For AlGaCu2O4 (P-3m1), the biaxial strain in the (10-10) plane is sought at which the minimum direct gap equals 2.03 eV within 0.03 eV. All runs use PBEsol in VASP. Runs exist for 0, +1.2, +2.4 and +3.6 % only.

The first run, at +1.2 %, gives 1.96 eV.

The result falls short of the target. To find the direction, a second run follows at +3.6 % and yields 1.67 eV.

Since the result moved the wrong way, 0 %, on the opposite side, is tried next and gives 2.12 eV.

The search ends without a match. The target of 2.03 eV falls between the results for 0 % and +1.2 %, two neighbouring settings, and neither is within the tolerance. +1.2 % is closer, with 1.96 eV, and a straight line between the results meets the target at about +0.7 %.